Sought here is the biaxial strain in the (001) plane that gives NbBi (I4_1md) a mean nearest-neighbour distance of 2.8797 Å within 0.0010 Å. The values come from PBE in VASP. At settings other than -1.6, -0.8, 0, +0.8 and +1.6 %, no runs can be done.

Starting at −1.6 % yields 2.8772 Å.

Next is −0.8 %, chosen because stretching a crystal usually moves its atoms apart and the value so far is too low. It gives 2.8830 Å.

Between −1.6 % and −0.8 % lies the target, 2.8797 Å, but neither of these neighbouring settings comes within the tolerance. −1.6 % gives the closest result, 2.8772 Å. Interpolating linearly between the two results gives an estimate of about −1.26 %.